Determination of the biaxial strain in the (001) plane at which Ni6Pd2SiGe7 (Pm) attains a specified in-plane stress

For Ni6Pd2SiGe7 (Pm), runs with PBEsol in GPAW were used to locate the biaxial strain in the (001) plane that gives an in-plane stress of 2.3 GPa ± 0.2 GPa. Calculations are available only at the following settings: -1, -0.5, +0.5 and +1 %.

The first run, at -0.5 %, gives -1.2 GPa. As more stretching needs more tensile stress, and the value obtained so far was too low, the search continued with +1 %. The result was 2.3 GPa. This meets the target: at +1 %, the value is 2.3 GPa.